### Density of Ag (fcc) as a function of pressure

The aim is to set the pressure so that Ag (fcc) reaches a density of 10.523 g/cm³, to within 0.020 g/cm³. Calculations with r2SCAN in the unnamed code are used for this. We can only run the calculations at 0, 1.5, 3 and 4.5 GPa.

To begin, we take 0 GPa. This yields 10.370 g/cm³. So far the value is too low. Since pressure raises the density, the search moves to 3 GPa. The result is 10.657 g/cm³. On a straight line through the last two results, the target lies at about 1.6 GPa. At 1.5 GPa, the nearest available setting, we get 10.516 g/cm³. The result falls within the tolerance. No further runs are needed.

All of these runs are collected in the following table. They appear in the order they were carried out.

```
pressure (GPa)  density (g/cm³)
0                        10.370
3                        10.657
1.5                      10.516
```